The question is at which share of Y replaced by Lu the bulk modulus of Y2O3 (R-3c) reaches 161.88 GPa, within 0.70 GPa. I answered it with PBEsol calculations in the unnamed plane-wave code. I can only run the calculations at 0, 25, 50, 75 and 100 %, so the answer has to come from one of those settings.

I started at 0 % and got 146.90 GPa. A run at one limit of the range gave a value that is too low. The search can only move inward from there. Next comes 50 %, with a result of 153.44 GPa. The change was in the right direction, just too small, so the next run was at 75 %, which gives 157.61 GPa. Right direction, not far enough. Going on to 100 % gives 161.74 GPa. That meets the target within the tolerance, after four runs.

For reference, this is the full list of runs, in the order they were done.

| share replaced (%) | bulk modulus (GPa) |
|---|---|
| 0 | 146.90 |
| 50 | 153.44 |
| 75 | 157.61 |
| 100 | 161.74 |